## Identifying, among crystals that contain zinc, a crystal of given band gap

The aim is to identify, among 10 crystals that contain zinc, a crystal whose band gap is 1.14 eV within 0.10 eV. Candidates are calculated sequentially with BLYP, using SIESTA 5.4.2. Known values of the mean atomic mass are available for all candidates and are given in the following table.

| candidate | mean atomic mass (u) |
|---|---|
| ZnSiN2 (Pna2_1) | 30 |
| Zn4S3O (P-43m) | 47 |
| ZnF2 (fluorite) | 34 |
| Mg3ZnSi4N8 (P1) | 23 |
| Zn4SO3 (P-43m) | 43 |
| La2ZnRh (P4/mmm) | 112 |
| Mg2ZnO3 (Immm) | 27 |
| La2ZnPt (P4/mmm) | 135 |
| BaZn (CsCl type) | 101 |
| ZnIn4CdO8 (F-43m) | 55 |

Earlier results show that for crystals that contain zinc the band gap is mostly smaller when the mean atomic mass is higher. The choice of candidates follows this trend.

The first candidate is La2ZnRh, with a calculated band gap of 0.00 eV.

Since the value falls short of the target, the search moves to a lower mean atomic mass and takes BaZn (101 u). Its result is 0.00 eV.

With the value too low, the next choice is ZnIn4CdO8, whose mean atomic mass of 55 u is lower. The calculation gives 0.79 eV.

The last two results, taken on a straight line, reach the target at a mean atomic mass of approximately 35 u. The candidate closest to this value is ZnF2 (34 u), for which the result is 3.32 eV.

From the last two results, a linear estimate locates the target at a mean atomic mass of about 52 u. Zn4S3O, at 47 u, is the closest candidate left and gives 1.08 eV.

The result agrees with the target of 1.14 eV within the tolerance, and this crystal is therefore the one that was sought.